## Strain along [110] under uniaxial stress required for a target maximum zone-centre phonon frequency without LO shift in ZrPtGe (half-Heusler)

The question considered is which strain along [110] under uniaxial stress brings the maximum zone-centre phonon frequency without LO shift of ZrPtGe (half-Heusler) to 216 cm⁻¹, with a tolerance of 1 cm⁻¹. It is answered by PBEsol calculations in GPAW 26.7.0. Calculations are available only at the following settings: -3, -2, -1 and 0 %.

The search begins at 0 %, where the result is 213 cm⁻¹.

A value that is too low at the outermost setting leaves only one direction open. This was the outcome of the first run, and the search continued with -1 %, which gave 216 cm⁻¹. The result is close enough to 216 cm⁻¹, so no further runs are needed. The search took two runs.